Using MACE at the MACE-MPA-0 level, we looked for a crystal among 11 crystals that contain niobium whose maximum zone-centre phonon frequency without LO shift is 239.1 cm⁻¹, within 20.0 cm⁻¹, one calculation at a time. For each candidate, the mean nearest-neighbour distance from earlier calculations is as follows:

| candidate | structure | mean nearest-neighbour distance (Å) |
|---|---|---|
| NbCu6Mo | P4/mmm | 2.58 |
| Nb2SiAs | P6_3/mmc | 2.55 |
| Ta2Nb3C5 | Immm | 2.24 |
| NaLiNbO2 | P3m1 | 2.16 |
| NbCuSe3 | C2/m | 2.40 |
| Li2TaNbS6 | Pmc2_1 | 2.41 |
| YNbZn2O6 | Cc | 1.98 |
| TiNbVO6 | Cm | 1.96 |
| Nb2V2MoC5 | R-3m | 2.15 |
| Zr3Ti4NbSi8 | Pmm2 | 2.62 |
| Sr2NbGaO6 | P4/mmm | 2.13 |

Going by earlier results for crystals that contain niobium, candidates with a larger mean nearest-neighbour distance should mostly have a lower maximum zone-centre phonon frequency without LO shift, so the choice is made on that basis.

The search starts with NaLiNbO2, giving 479.3 cm⁻¹.

The value is too high, so the next candidate, NbCuSe3, has a larger mean nearest-neighbour distance (2.40 Å). It yields 257.4 cm⁻¹.

That identifies the crystal sought, and no further candidates are needed.